I want to find the biaxial strain in the (0001) plane at which Ti2Ta2VC5 (R-3m) has a density of 9.323 g/cm³, within 0.020 g/cm³. For this, I run r2SCAN calculations in the unnamed code. The set of settings I can compute is fixed to -1.5, -0.75, 0, +0.75 and +1.5 %, and no other setting can be checked.

I start at 0 %. The result is 9.165 g/cm³.

The last run left the value too low. Given that stretching a crystal usually lowers its density, the next setting should be -0.75 %. With it I get 9.264 g/cm³.

From a straight line through the last two results, I expect the target near -1.20 %. At -1.5 %, the nearest setting I can use, the result is 9.363 g/cm³.

I stop here with no setting inside the tolerance. The results for the adjacent settings -1.5 % and -0.75 % lie on either side of 9.323 g/cm³. Of these, -1.5 % comes closer, at 9.363 g/cm³. Interpolating linearly between them, I would expect the target at about -1.20 %.